The search covers 10 crystals of space group Pm-3m and looks for an elastic constant C44 of 50.97 GPa, allowing 6.00 GPa. Candidates are calculated singly with PBEsol, using the unnamed plane-wave code.

As a starting point, the workflow draws on earlier calculations of the mean nearest-neighbour distance, listed here for every candidate.

| candidate | mean nearest-neighbour distance (Å) |
|---|---|
| Mg3SnO | 2.354 |
| ZrV3C4 | 2.139 |
| HfV3C4 | 2.130 |
| InFe3C | 2.062 |
| NbO | 2.096 |
| La3MgO | 2.731 |
| Y3GaO | 2.514 |
| Ba3ZnO | 2.907 |
| LaB6 | 1.847 |
| Ti3CdC | 2.269 |

Among crystals of space group Pm-3m, earlier results show that those with a larger mean nearest-neighbour distance mostly have a lower elastic constant C44. This guides the choice of the next candidate.

1. The search starts with InFe3C, and the calculation gives 90.84 GPa.
2. With the last result too high, Ti3CdC is chosen next for its larger mean nearest-neighbour distance of 2.269 Å. Its calculation gives 94.82 GPa.
3. Against the rule of thumb, the result for Ti3CdC lies further from the target than before, so the mean nearest-neighbour distance does not account for everything. The search proceeds. Since the result lies above the target, a crystal with a larger mean nearest-neighbour distance is taken next: Y3GaO, at 2.514 Å, which gives 48.60 GPa.

This crystal satisfies the target within the tolerance, which ends the search after three runs.